Which share of Se replaced by S gives Ga2TeSe (single layer) the wanted lattice parameter b

I want the share of Se replaced by S at which Ga2TeSe (single layer) has a lattice parameter b of 22.7586 Å, to within 0.0200 Å. To find it, I run LDA calculations in SIESTA. Runs are only possible at 0, 33.3, 66.7 and 100 %.

The first run, at 33.3 %, gives 22.5661 Å. This is too low, and one run does not tell me which way to go, so I try 100 %. It gives 22.2874 Å. The last step went the wrong way, so I try 0 % on the other side. It gives 22.7494 Å. This is within the tolerance, so the search ends here after three runs.